The goal is to find the biaxial strain in the (0001) plane that gives Si3N4 (P31c) a band gap of 6.38 eV, within 0.03 eV. Calculations with HSE06@PBE in GPAW 26.7.0 are used for this. Before these calculations, all structures were relaxed with PBE. The set of possible settings is -1.5, -0.75, 0, +0.75 and +1.5 %, and no others can be run.

The first run, at 0 %, gives 6.10 eV.

The first result is too low. It is not yet clear which way to go. To find out, a run at +1.5 % follows. It gives 5.80 eV.

I drew a straight line through the last two results. It meets the target at about -1.40 %. The nearest setting is -1.5 %, which gives 6.39 eV.

This result is within the tolerance of the target. The search ends here.

The table below lists all runs described above, in the order they were made.

| strain (%) | band gap (eV) |
|---|---|
| 0 | 6.10 |
| 1.5 | 5.80 |
| -1.5 | 6.39 |